# Finding the biaxial strain in the (10-10) plane at which InAs (wurtzite) reaches a target density

The aim of this search is to find the biaxial strain in the (10-10) plane at which the density of InAs (wurtzite) reaches 5.791 g/cm³, within 0.008 g/cm³. Each setting is checked by a calculation with LDA in VASP. Calculations are limited to a fixed set of settings, namely -0.8, 0, +0.8 and +1.6 %.

At 0 %, the starting point, the result is 5.732 g/cm³. The value obtained so far is too low. Because stretching a crystal usually lowers its density, the search moves to −0.8 %, which gives 5.787 g/cm³. With this, the target of 5.791 g/cm³ is met within the tolerance, and no further runs are needed.